The aim is to find the biaxial strain in the (0001) plane for which Al4Se3S (P3m1) has a mean nearest-neighbour distance of 2.4435 Å, with a tolerance of 0.0010 Å. Each run is a calculation with PBE+D3(BJ) in GPAW. Keep in mind that runs exist for 0, +0.8, +1.6 and +2.4 % only.

We start at 0 %, which gives 2.4190 Å.

The value so far is too low. Since stretching a crystal usually moves its atoms apart, the next run moves to +0.8 %, which gives 2.4272 Å.

A straight line through the last two runs reaches the target at about +2.39 %. The nearest setting available is +2.4 %, which gives 2.4440 Å.

This meets the target within the tolerance. In total the search took three runs.